## Selecting among crystals of three elements by longitudinal speed of sound

We screened 13 crystals of three elements for a longitudinal speed of sound of 2.67 km/s, within 0.10 km/s, by calculating one candidate at a time with PET-OMAD-S in UPET.

The following table lists the candidates together with their volume per atom, taken from earlier calculations.

| candidate | volume per atom (Å³) |
|---|---|
| GaAl3As4 (R3m) | 22.86 |
| VWC (I-4m2) | 11.63 |
| NbGaC2 (P3m1) | 13.36 |
| Li2CuAs (P6_3/mmc) | 14.59 |
| NaAsSe2 (R3m) | 23.05 |
| AlTlSb2 (P-4m2) | 32.59 |
| TiVSi2 (Cmmm) | 13.39 |
| ZrTi2C3 (Immm) | 10.91 |
| MgHg2Te3 (I-4m2) | 34.17 |
| Ta2NbN3 (P-6m2) | 10.65 |
| Zn3CdSe4 (Cm) | 23.76 |
| TaNbAs2 (Cm) | 17.46 |
| Y4Bi3As (Pm-3m) | 28.73 |

Candidates were chosen according to earlier findings for crystals of three elements, in which a larger volume per atom mostly accompanied a lower longitudinal speed of sound. First, 5.50 km/s was obtained for VWC. As the result was too high, NaAsSe2 followed, with a larger volume per atom of 23.05 Å³. It gave 3.85 km/s. Drawing a straight line through the last two results gave an estimated volume per atom of about 31.22 Å³. The closest remaining candidate was AlTlSb2, with 32.59 Å³, which gave 3.40 km/s. This result was too high, so a crystal with a larger volume per atom was taken next: MgHg2Te3, with 34.17 Å³, gave 2.69 km/s. This crystal was accordingly the one sought, and no further candidates were examined after four runs.